Density of BN (zinc blende) as a function of strain along [110] under uniaxial stress

Calculations with LDA in CP2K were used to determine the strain along [110] under uniaxial stress at which the density of BN (zinc blende) reaches 3.529 g/cm³, within 0.007 g/cm³. No settings other than -2.4, -1.2, 0, +1.2 and +2.4 % were considered in the calculations.

A first run is made at +2.4 %. It gives 3.517 g/cm³.

The next run used +1.2 %, which gave 3.550 g/cm³. This setting was chosen on the side indicated by physics, since stretching a crystal usually lowers its density and the preceding value was too low.

Although 3.529 g/cm³ is bracketed by the results for +1.2 % and +2.4 %, which are neighbouring settings, neither result is close enough to it. No finer setting is available. The best result is 3.517 g/cm³, for +2.4 %, and linear interpolation puts the target at about +2.0 %.